**How the biaxial strain in the (0001) plane controls the density of SiPbP2 (P3m1)**

Calculations with PBE+D3(BJ) in VASP are used to find a biaxial strain in the (0001) plane for SiPbP2 (P3m1). At that setting, the density should equal 4.95 g/cm³ within 0.01 g/cm³. Runs are possible at -1.6, -0.8, 0, +0.8 and +1.6 %, and at no other setting.

A first calculation at 0 % yields 4.86 g/cm³.

So far the result is too low. It is known that stretching a crystal usually lowers its density. The search therefore moves to −0.8 %. The value there is 4.93 g/cm³.

The last step went the right way, but not far enough. The next run is at −1.6 %, further on. It gives 5.00 g/cm³.

The settings −1.6 % and −0.8 % are neighbours, and the target of 4.95 g/cm³ lies between their results. Neither result is within the tolerance. The closest is −0.8 %, with 4.93 g/cm³. A straight line between the two results reaches the target at about −1.03 %.